This memo reports a search among 16 crystals of three elements for one with a Debye temperature of 219 K, to within 20 K. Candidates are calculated one after another with MACE-MPA-0+D3(BJ) using MACE. Known values of the mean nearest-neighbour distance, from earlier calculations, are as follows.

\begin{tabular}{lr}
\hline
candidate & mean nearest-neighbour distance (Å) \\
\hline
BeSnS2 (Cm) & 2.202 \\
In2BP3 (Imm2) & 2.171 \\
Hg3SeS2 (P3m1) & 2.583 \\
La2AsN (Fd-3m) & 2.775 \\
ScInO3 (R32) & 2.106 \\
MgSiO3 (C2/m) & 1.778 \\
LuGa3O6 (Cm) & 1.898 \\
Zn2BrN (Pnma) & 2.067 \\
SiCO4 (F-43m) & 1.409 \\
Ce3TiO8 (C2/m) & 2.197 \\
HfSnO4 (Pmn2\_1) & 2.079 \\
RbKS3 (Cmc2\_1) & 2.552 \\
Lu2SO2 (Ima2) & 2.285 \\
Y3GaO6 (R3) & 2.104 \\
Al3AsP2 (P3m1) & 2.369 \\
Rb2MnF6 (Fm-3m) & 2.117 \\
\hline
\end{tabular}

For crystals of three elements, earlier results link a larger mean nearest-neighbour distance to a lower Debye temperature in most cases. The choice of candidates follows that trend.

1. First up is Zn2BrN, at 254 K.
2. Too high. Moving to a larger mean nearest-neighbour distance, the next candidate is Rb2MnF6 (2.117 Å), which gives 224 K.

That matches the target of 219 K, and the search ends after two runs.